This search looks for the biaxial strain in the (110) plane giving BaSrTiRuO6 (P4mm) a volume per atom of 12.648 Å³, with a tolerance of 0.020 Å³. Each run is a CHGNet 0.3.0 calculation in the chgnet package. Runs can only be done at -2.25, -1.5, -0.75 and 0 %. Nothing in between is available.

At 0 % the calculation returns 12.858 Å³. Current result too high. Physically, stretching a crystal usually gives it more volume. That points towards -0.75 %, which returns 12.757 Å³. By a linear estimate the target sits at about -1.56 %, so the next run is at the nearest available setting, -1.5 %. Result: 12.652 Å³. This meets the target of 12.648 Å³ to within the tolerance, and the search ends.